Identifying a crystal with a chosen maximum atomic spin moment among crystals that contain molybdenum

This search targets a maximum atomic spin moment of 0.8 μB, within 0.1 μB, among 12 crystals that contain molybdenum. Each candidate is calculated separately with PBE in SIESTA 5.4.2. These calculations start from structures relaxed with PBEsol. Previous calculations provide the following values of density of states near the Fermi level for the candidates:

| candidate | structure | DOS within 0.2 eV of the Fermi level (states/eV per atom) |
|---|---|---|
| CrMoSi2S2 | P2/m | 0.6 |
| Cr2WMoN4 | Pmm2 | 0.6 |
| Cr2MoN3 | P-3m1 | 0.8 |
| FePt2Mo | P4/mmm | 0.6 |
| Co3Mo | Cu3Au type | 0.8 |
| MoO2 | P4_2/mnm | 0.4 |
| Sr2CoMoO6 | Fm-3m | 0.4 |
| AlCo2Mo | Heusler | 0.9 |
| CoMo3 | Immm | 1.0 |
| FeMoB2 | Pmc2_1 | 0.6 |
| Cd2MoSiO6 | Fm-3m | 0.3 |
| Ni2MoSn | Heusler | 1.0 |

Earlier results for crystals that contain molybdenum show that a higher density of states near the Fermi level mostly goes with a smaller maximum atomic spin moment, which guides the choice of candidates.

For Cd2MoSiO6, the first candidate, the maximum atomic spin moment comes out as 1.3 μB.

Too high: the next candidate needs a higher density of states near the Fermi level. MoO2, at 0.4 states/eV per atom, yields 1.6 μB.

The result for MoO2 moved away from the target, against the rule of thumb, so density of states near the Fermi level does not account for everything. To lower the result, the search moves to a higher density of states near the Fermi level with CrMoSi2S2 (0.6 states/eV per atom), which gives 1.1 μB.

Since the value lies above the target, we choose Cr2MoN3, a crystal with a higher density of states near the Fermi level (0.8 states/eV per atom). It returns 2.5 μB.

Against expectation, the value for Cr2MoN3 moved away from the target, showing that density of states near the Fermi level is not all that counts. To lower the result, the search moves to a higher density of states near the Fermi level with Ni2MoSn (1.0 states/eV per atom), which gives 0.8 μB.

With the target of 0.8 μB met, this crystal is the one sought, found after five runs.